Which of the 10 crystals of space group P3m1 that contain arsenic has an elastic constant C11 of 63.52 GPa, to within 3.00 GPa? Calculations with SevenNet-l3i5 in SevenNet 0.13.0 answer this, taking one candidate at a time. The table lists the mean nearest-neighbour distance of each candidate as obtained in earlier calculations.

| candidate | mean nearest-neighbour distance (Å) |
|---|---|
| Al2In4As3P3 | 2.532 |
| Ga2SbAs | 2.540 |
| In3SbAs2 | 2.710 |
| Al2InSb2As | 2.621 |
| Al2BSb2As | 2.466 |
| Ti2NbAs2C | 2.390 |
| In2SbAs | 2.728 |
| Ga2InSbAs2 | 2.558 |
| Al3As2P | 2.423 |
| Al2SbAs | 2.554 |

In earlier results for crystals of space group P3m1 that contain arsenic, the elastic constant C11 mostly falls as the mean nearest-neighbour distance rises: a larger mean nearest-neighbour distance goes with a lower elastic constant C11. The candidates are chosen accordingly. Starting with Ga2SbAs, the calculated elastic constant C11 is 74.06 GPa. The result exceeds the target. The next candidate has a larger mean nearest-neighbour distance: Ga2InSbAs2 (2.558 Å), giving 73.94 GPa. Too high. Next: Al2InSb2As, with a larger mean nearest-neighbour distance (2.621 Å). Result: 75.88 GPa. Deviation: the result for Al2InSb2As lies further from the target, although its mean nearest-neighbour distance suggested otherwise. The mean nearest-neighbour distance is not decisive by itself. The search is continued. Since the value lies above the target, In3SbAs2 is chosen for its larger mean nearest-neighbour distance of 2.710 Å. It yields 67.72 GPa. The value is above the target, which calls for a larger mean nearest-neighbour distance. In2SbAs, at 2.728 Å, gives 64.38 GPa. This is the crystal sought. The search is complete after five runs.